At what pressure does the mean nearest-neighbour distance of MoN (NiAs type) reach 2.175 Å within 0.001 Å? Runs with PBE in VASP 6.6.1 settle this. Calculations are available only at 0, 2.5, 5, 7.5 and 10 GPa, so the answer must be chosen from these settings.

A first calculation at 0 GPa yields 2.180 Å. The value so far is too high. Since pressure usually brings the atoms closer together, the next run uses 5 GPa, which gives 2.170 Å. The last two points, joined by a straight line, meet the target at roughly 2.5 GPa. The closest available setting is 2.5 GPa, with a result of 2.175 Å. The result is within the tolerance, which ends the search after three runs.